# Finding the biaxial strain in the (001) plane at which ZnTe (zinc blende) reaches a given density

We want to find the biaxial strain in the (001) plane that brings the density of ZnTe (zinc blende) to 5.768 g/cm³, with a tolerance of 0.005 g/cm³, using PBEsol calculations in Quantum ESPRESSO. In this exercise the calculations can be carried out only at the settings -1, -0.5, 0, +0.5 and +1 %, so the answer must be chosen from among these values.

We begin at 0 % and obtain 5.747 g/cm³. At this stage the value is too low. It is known that stretching a crystal usually lowers its density, and so the setting −1 % should bring the value closer to the target. The run gives 5.797 g/cm³.

Drawing a straight line through the last two results, we expect the target near −0.42 %. We therefore run at −0.5 %, the closest setting available, and obtain 5.771 g/cm³. This is within the tolerance of the target, so the search ends here.

All of the runs described above appear in the following table, kept in their original order.

\begin{tabular}{lr}
\hline
strain (\%) & density (g/cm³) \\
\hline
0 & 5.747 \\
-1 & 5.797 \\
-0.5 & 5.771 \\
\hline
\end{tabular}